At which thickness of a film with (110) faces does the band gap of ScAlN2 (P4/mmm) reach 1.08 eV, within 0.01 eV? LDA calculations in VASP answer this. Calculations are available only at the following settings: 6.4, 8.5, 10.7 and 12.8 Å.

The search begins at 6.4 Å, with a result of 1.27 eV. A value that is too high at an extreme setting leaves one direction open. The search moves to 8.5 Å, which gives 1.18 eV.

The last step went the right way but not far enough, so the next run is at 10.7 Å. It gives 1.14 eV. Still short of the target, the next run goes further, to 12.8 Å, and yields 1.08 eV. The value falls inside the tolerance around the target, 1.08 eV, and the search ends.

The complete sequence of runs is summarised below.

| thickness (Å) | band gap (eV) |
|---|---|
| 6.4 | 1.27 |
| 8.5 | 1.18 |
| 10.7 | 1.14 |
| 12.8 | 1.08 |